Setting the Young's modulus of NaF (rock salt) through the share of F replaced by Cl

At what share of F replaced by Cl does the Young's modulus of NaF (rock salt) come to 35.4 GPa, within 0.7 GPa? The runs below, done with MACE-MPA-0 in MACE 0.3.16, answer this. I should say that runs are possible at 0, 25, 50, 75 and 100 % and at nothing in between.

I started at 100 %, which gave 34.2 GPa. Next comes 50 %, with a result of 42.2 GPa. The reason for this choice is that the first run, at an end of the available settings, gave a value that was too low, which leaves only one side open. Since the target falls between the results at 50 % and 100 %, I tried 75 %, which lies between them. The result was 37.7 GPa. 75 % and 100 % are neighbouring settings, and the target of 35.4 GPa lies between their results, but neither comes within the tolerance. The closer of the two is 100 %, at 34.2 GPa. A straight line between the two results would reach 35.4 GPa at about 91 %.